### A target effective hole mass: choosing among crystals that contain indium

Suppose we need an effective hole mass of 0.5 mₑ, within 0.1 mₑ, and have 8 crystals that contain indium to choose from. Using PBEsol in VASP, we calculate the effective hole mass of one candidate after another.

The table below lists the minimum direct gap of every candidate, taken from earlier calculations.

```
candidate     structure  minimum direct gap (eV)
Ga3In2N5             C2                      0.6
Al2GaInSbAs3       Amm2                      0.4
Sc3GaIn3N7          R3m                      0.9
LaIn2SbO6           R32                      1.4
Ga3In5S8             C2                      1.0
InAlN2               C2                      1.0
LiInO2         I4_1/amd                      2.6
InAg6AuS4           R-3                      0.7
```

Earlier results show a rule for crystals that contain indium: if the minimum direct gap is larger, the effective hole mass is mostly larger too. The choice follows this rule.

1. Candidate one is LiInO2, and its effective hole mass is 1.0 mₑ.
2. The result is above the target, so we move to a smaller minimum direct gap. The crystal LaIn2SbO6, at 1.4 eV, gives 1.5 mₑ.
3. Against the rule of thumb, LaIn2SbO6 took us away from the target. The minimum direct gap alone does not decide the result, so the search goes on. Since the value is too high, the next candidate has a smaller minimum direct gap: Ga3In2N5 with 0.6 eV, giving 0.2 mₑ.
4. From the last two results, a linear estimate gives a minimum direct gap of about 0.8 eV. We take Sc3GaIn3N7, the nearest remaining crystal at 0.9 eV, and get 0.5 mₑ.

That is close enough to the target of 0.5 mₑ, so this crystal is the answer.